Calculations with PBEsol in the unnamed plane-wave code were used to find the strain along [1-100] under uniaxial stress at which NaAlO2 (R-3m) has a uniaxial stress of −2.89 GPa, within 0.30 GPa. Only the settings -1, -0.5, +0.5 and +1 % can be computed.

A first calculation at −0.5 % yielded −1.52 GPa. So far the result is too high. It is known that more stretching needs more tensile stress. The search therefore moves to −1 %. There the value is −3.09 GPa. This lies within the tolerance of the target value. No further runs are needed.